Finding the biaxial strain in the (0001) plane at which GaIn3Se2S2 (P3m1) reaches a wanted band gap

For GaIn3Se2S2 (P3m1), we ask which biaxial strain in the (0001) plane gives a band gap of 0.345 eV, with a tolerance of 0.020 eV, and answer it with PBE+D3(BJ) runs in VASP. Runs can be performed at -1.5, 0, +1.5 and +3 %, but not at any intermediate setting.

The first calculation, at +3 %, yields 0.256 eV.

Starting from an extreme setting, the first result came out too low. This leaves the settings on one side only, and the next run, with +1.5 %, yields 0.345 eV.

This lies within the tolerance, which completes the search.